It is to be determined at which pressure a band gap of 4.81 eV ± 0.02 eV is obtained for CsCl (CsCl type). PBEsol calculations are run in VASP 6.6.1 for this. The runs are restricted to 0, 1.5, 3, 4.5 and 6 GPa.

A first run at 0 GPa gives 5.22 eV. Too high a value was returned by the first run, made at an extreme setting. This left settings on a single side, of which 3 GPa was taken next. It gave 5.01 eV. From a straight line through the last two results, the target is expected near 5.9 GPa. The run is made at 6 GPa and gives 4.81 eV. The target of 4.81 eV is reached within the tolerance. No further settings were tried.

The runs described in this section are listed below in chronological order.

| pressure (GPa) | band gap (eV) |
|---|---|
| 0 | 5.22 |
| 3 | 5.01 |
| 6 | 4.81 |